It was to be determined which of 9 films that contain nickel has a net spin moment per atom of 0.52 μB within 0.05 μB. Candidates were calculated one after the other using SIESTA 5.4.2 at the vdW-DF-cx level. Structural relaxation had been performed with PBE before the calculations reported here.

The density of states near the Fermi level of each candidate is known from earlier calculations and is listed below.

| candidate | crystal structure | film | DOS within 0.2 eV of the Fermi level (states/eV per atom) |
|---|---|---|---|
| Ni3Pt2(001) | C2/m | 8.4 Å | 1.709 |
| CoNiPt(010) | Imm2 | 5.4 Å | 1.431 |
| NiO(001) | rock salt | 8.4 Å | 0.814 |
| FeNi(11-20) | WC type | 8.8 Å | 1.027 |
| Ni2Pd(11-20) | P-3m1 | 4.0 Å | 1.834 |
| FeNi3(111) | Cu3Au type | 6.1 Å | 0.962 |
| NiPd(001) | Pmmn | 21.6 Å | 1.738 |
| Fe3Ni2(001) | Immm | 6.7 Å | 1.035 |
| NiPt(11-20) | WC type | 5.4 Å | 1.951 |

For films that contain nickel, it was found earlier that the net spin moment per atom is mostly smaller where the density of states near the Fermi level is higher. This trend is used in selecting candidates.

1. The calculations began with FeNi3(111), whose net spin moment per atom came out as 1.26 μB.
2. A result above the target was obtained, so CoNiPt(010) was selected, having a higher density of states near the Fermi level of 1.431 states/eV per atom. The calculation gave 1.00 μB.
3. Since the last result was too high, a candidate with a higher density of states near the Fermi level was taken. For Ni2Pd(11-20) (1.834 states/eV per atom), 0.63 μB was obtained.
4. The value exceeds the target. Accordingly, NiPt(11-20), whose density of states near the Fermi level is higher at 1.951 states/eV per atom, was calculated next and yielded 0.55 μB.

This crystal meets the tolerance and is recorded as the result of the search, which required four runs.